# Setting the transverse strain of Li3FeN2 (Ibam) by variation of strain along [010] under uniaxial stress

Target: transverse strain of Li3FeN2 (Ibam) equal to 0.137 %, within 0.020 %. The strain along [010] under uniaxial stress needed is found from PBEsol calculations in VASP 6.6.1. Runs are possible only at the following settings: -2.4, -1.2, +1.2 and +2.4 %.

At +2.4 %, -0.161 % is obtained.

The value so far is too low. Since a crystal that is stretched in one direction usually shrinks across it, the next setting was taken on the side this indicates: -1.2 %, which gave 0.091 %.

The last two runs, joined by a straight line, put the target near -1.9 %. At -2.4 %, the nearest available setting, 0.191 % is obtained.

The target of 0.137 % is bracketed by the results for -2.4 % and -1.2 %, and these settings are neighbours, but both results are outside the tolerance. The search therefore ends without a setting. The closest result is 0.091 %, obtained with -1.2 %. A straight line between the two results gives about -1.8 %.